Among 13 crystals that contain sulfur, we search for one with a minimum direct gap of 5.81 eV within 0.20 eV. Candidates are computed one by one using rSCAN in VASP. Geometry relaxation had been carried out with PBEsol before these calculations.

Below, the candidates are listed with their known mean atomic mass.

| candidate | structure | mean atomic mass (u) |
|---|---|---|
| ZnBe3SO3 | Pm | 22 |
| GaBSO2 | Ima2 | 29 |
| K3NaS2O8 | P-3m1 | 24 |
| Sn4SeS7 | R3m | 65 |
| Zn2TeS | P3m1 | 73 |
| Cd5Te2SeS2 | R3m | 96 |
| ZrTiPb2S6 | Amm2 | 75 |
| MgZn4Se2S3 | R3m | 54 |
| In2S3 | R-3c | 65 |
| ZnS | wurtzite | 49 |
| TaCuS3 | Pnma | 68 |
| LiGa2AgS4 | I-42m | 48 |
| Sc2GeSnSb2S8 | C222 | 56 |

Guided by earlier results for crystals that contain sulfur, in which a higher mean atomic mass mostly accompanies a smaller minimum direct gap, the search picks candidates accordingly.

We begin with TaCuS3, obtaining 0.53 eV. Next is K3NaS2O8, whose mean atomic mass of 24 u is lower. Its result is 6.37 eV. Linear estimation from the latest pair suggests a mean atomic mass near 28 u, so GaBSO2 (29 u) is next, yielding 2.71 eV. Combining the completed calculations with the search criterion places the mean atomic mass of the sought crystal between 24 u and 29 u. None of the untested candidates lies within this window. Among the crystals computed so far, K3NaS2O8 came closest, with 6.37 eV.